Suppose we need the mean nearest-neighbour distance of CaCl2 (Pnnm) to be 2.6783 Å, within 0.0010 Å. Calculations with PBEsol in SIESTA tell us which thickness of a film with (010) faces achieves this. Calculations are available only at the following settings: 9.6, 12.8, 16 and 19.2 Å.

Starting at 16 Å, the result is 2.6940 Å. The value is above the target, but a single run does not show the direction, so we try 12.8 Å next and obtain 2.6860 Å. Since the last step helped but fell short, we take a further step to 9.6 Å, which gives 2.6781 Å. With that, the target is met within the tolerance, and the search ends.